We calculate the minimum direct gap of ZrCdB2O6 (R-3) with rVV10 in VASP at several values of the biaxial strain in the (0001) plane until it equals 4.248 eV within 0.020 eV. Each structure was first relaxed with PBE. The search is restricted to the settings -1, 0, +1 and +2 %.

The first run, at +1 %, gives 4.101 eV. The value falls short of the target. A second run at +2 %, to find the direction, gives 3.935 eV.

A straight line through the last two runs reaches the target near +0.1 %. The nearest available setting, 0 %, gives 4.241 eV. This lies within the tolerance. Done after three runs.